The question here is which strain along [100] under uniaxial stress gives CsPbBr2Cl (P4/mmm) a density of 4.37 g/cm³, within 0.01 g/cm³. We calculate the density with PBE, using VASP 6.6.1. Our runs are limited to the settings -4.5, -3, -1.5 and 0 %.

At 0 %, our first run yields 4.27 g/cm³.

So far the result is too low. We know that stretching a crystal usually lowers its density. This points to −3 %, which yields 4.37 g/cm³. This meets the target of 4.37 g/cm³ within the tolerance, and the search finishes after two runs.